At what biaxial strain in the (0001) plane does the phonon-limited electron mobility at 300 K of AlN (wurtzite) come to 817.4 cm²/(V s)? A result within 5.0 cm²/(V s) is accepted, and each run is made with PBEsol in Quantum ESPRESSO. Mobilities combine HSE06 bands (VASP) with GGA electron–phonon couplings (Quantum ESPRESSO). The settings at which a calculation may be performed are restricted to -1, 0, +1 and +2 %.

The first run, at 0 %, gives 803.0 cm²/(V s). A value below the target is obtained, and a second point is needed to see the trend. At +1 %, the result is 767.8 cm²/(V s). A step in the opposite direction is required, and so -1 % is chosen. It yields 814.3 cm²/(V s). This value is accepted, as it lies within the tolerance of the target.